The question here is at which thickness of a film with (10-10) faces the mean nearest-neighbour distance of Al3Pt2 (P-3m1) reaches 2.487 Å, within 0.001 Å. We answer it with PBEsol calculations in the unnamed plane-wave code. Runs can be done at 3.6, 7.3, 10.9 and 14.6 Å, but not at any setting in between or beyond.

Our starting point is 10.9 Å, which gives 2.479 Å. We are below the target, and with only one run we cannot say which way to go. Trying 7.3 Å gives 2.464 Å. This took us further from the target, so we switch sides and run at 14.6 Å. The result is 2.487 Å. That is close enough to the target of 2.487 Å, so the search ends after three runs.